Screening crystals with the cubic perovskite structure that contain fluorine for a target value of bulk modulus

The task is to find one of 8 crystals with the cubic perovskite structure that contain fluorine whose bulk modulus is 42.79 GPa, within 0.90 GPa. The bulk modulus is obtained from calculations with SevenNet-l3i5 in SevenNet, made for a single candidate at a time. Earlier calculations provide the mean nearest-neighbour distance for every candidate, as collected below.

| candidate | mean nearest-neighbour distance (Å) |
|---|---|
| LiMgF3 | 2.12 |
| MgAgF3 | 2.16 |
| CsHgF3 | 2.53 |
| RbSnF3 | 2.57 |
| NaMgF3 | 2.14 |
| CsCaF3 | 2.48 |
| KPbF3 | 2.62 |
| KMgF3 | 2.19 |

Earlier results for crystals with the cubic perovskite structure that contain fluorine show that those with a larger mean nearest-neighbour distance mostly have a lower bulk modulus. This guides the choice among the candidates.

The first candidate is CsCaF3, whose bulk modulus comes out as 44.96 GPa. As the last result is too high, we move to CsHgF3, whose mean nearest-neighbour distance is larger at 2.53 Å, and obtain 48.30 GPa. Contrary to the rule of thumb, CsHgF3 takes the result further from the target, which shows that the mean nearest-neighbour distance is not the only factor at work. We continue the search all the same. Since the result exceeds the target, we turn to a larger mean nearest-neighbour distance and take KPbF3, with 2.62 Å, which gives 42.34 GPa. This meets the target 42.79 GPa within the tolerance, and the search among the crystals concludes after three runs.